**Search for the biaxial strain in its plane that gives MnPTe3 (single layer) a target density of states near the Fermi level**

At which biaxial strain in its plane does MnPTe3 (single layer) have a density of states near the Fermi level of 0.825 states/eV per atom? A deviation of up to 0.005 states/eV per atom is accepted. The search uses LDA calculations run in GPAW. Calculations can be performed at -3, -1.5, 0, +1.5 and +3 % and at no other setting.

The first setting is 0 %. It yields 0.880 states/eV per atom. The result lies above the target. The direction of change is not yet known. A second run follows at +1.5 %. It gives 0.898 states/eV per atom.

The last two results define a straight line. It meets the target near -4.6 %. The next run is at -3 %, the nearest available setting, and gives 0.824 states/eV per atom. The condition is fulfilled. No further runs are needed.